Adjustment of strain along [100] under uniaxial stress to set the band gap of GaInS3 (Cmc2_1)

The strain along [100] under uniaxial stress is sought at which GaInS3 (Cmc2_1) has a band gap of 1.885 eV, with a tolerance of 0.006 eV. Calculations with SG4 in VASP decide the question. The atomic positions and cell shapes come from an earlier relaxation with r2SCAN+D3(BJ). Only the settings -3, -2, -1 and 0 % can be computed.

The first run, at -2 %, gives 1.855 eV. Since the result lies below the target and one run fixes no direction, a further run is made at -3 %. It yields 1.883 eV. The deviation from 1.885 eV is within the tolerance. The search is complete after two runs.